Which of 11 films that contain titanium has a density of states near the Fermi level of 1.08 states/eV per atom, within 0.03 states/eV per atom? To find out, we calculate the density of states near the Fermi level with PBE in GPAW 26.7.0, one candidate at a time. Before starting, it helps to look at the mean nearest-neighbour distance of the candidates, which earlier calculations have already provided.

<table>
<tr><th>candidate</th><th>crystal structure</th><th>film</th><th>mean nearest-neighbour distance (Å)</th></tr>
<tr><td>TiTaSi4(010)</td><td>P2_1/m</td><td>7.2 Å</td><td>2.480</td></tr>
<tr><td>TiCu(100)</td><td>P4/nmm</td><td>6.2 Å</td><td>2.566</td></tr>
<tr><td>TiTa2C3(001)</td><td>Immm</td><td>18.8 Å</td><td>2.182</td></tr>
<tr><td>TiTaAl3Ag(010)</td><td>Amm2</td><td>4.0 Å</td><td>2.736</td></tr>
<tr><td>TiSi2(100)</td><td>Cmcm</td><td>7.1 Å</td><td>2.478</td></tr>
<tr><td>Ti2CN(110)</td><td>P4/mmm</td><td>8.6 Å</td><td>2.079</td></tr>
<tr><td>HfTiSi2(010)</td><td>–</td><td>10 Å, Hf at the surface</td><td>2.519</td></tr>
<tr><td>Ti2PBr(11-20)</td><td>P-6m2</td><td>8.4 Å</td><td>2.479</td></tr>
<tr><td>TiWO4(010)</td><td>Cmmm</td><td>10.4 Å</td><td>1.949</td></tr>
<tr><td>TiNbAl4(010)</td><td>Amm2</td><td>5.9 Å</td><td>2.726</td></tr>
<tr><td>Ti2AlAs(100)</td><td>Imm2</td><td>3.4 Å</td><td>2.581</td></tr>
</table>

Among films that contain titanium, earlier results show that the density of states near the Fermi level is mostly higher when the mean nearest-neighbour distance is larger. This guided which candidate we tried. First we calculate Ti2PBr(11-20), which gives 0.78 states/eV per atom. That is too low. The next candidate should have a larger mean nearest-neighbour distance, so we choose TiNbAl4(010), with 2.726 Å, and obtain 0.77 states/eV per atom. With TiNbAl4(010), the value went the wrong way, contrary to what the rule of thumb suggests. Evidently the mean nearest-neighbour distance alone does not decide the outcome. We carry on. Since we are below the target, we look for a larger mean nearest-neighbour distance. For TiTaAl3Ag(010) it is 2.736 Å, and the result is 1.10 states/eV per atom. We can stop here, since TiTaAl3Ag(010), at 1.10 states/eV per atom, is close enough to 1.08 states/eV per atom. The search took three runs.